We want to find the biaxial strain in the (001) plane at which PbS (rock salt) has a band gap of 0.71 eV, allowing a tolerance of 0.01 eV. The calculations use r2SCAN in GPAW 26.7.0. The available settings for this search are 0, +1.2, +2.4 and +3.6 %, so the answer has to be taken from these alone.

A first calculation at 0 % gives a value of 0.63 eV.

With the first run at the extreme setting and its value too low, there is no room to move outward. The search proceeds with +1.2 % and obtains 0.70 eV. Since this matches the target of 0.71 eV within the tolerance, no further runs are needed.